Which biaxial strain in the (110) plane gives NaInO (P4/mmm) a mean nearest-neighbour distance of 2.2590 Å? The tolerance is 0.0010 Å. Runs with PET-MAD-S 1.6 in UPET settle this. Each run must use one of the settings 0, +0.75, +1.5 and +2.25 %.

A first calculation at +0.75 % yields 2.2669 Å. The result up to now is too high. The relevant fact is that stretching a crystal usually moves its atoms apart. This points toward 0 %. At 0 % the value is 2.2585 Å.

This value counts as a match for the target of 2.2590 Å. The search ends here. Interpolating between the runs gives about +0.045 % for exactly 2.2590 Å.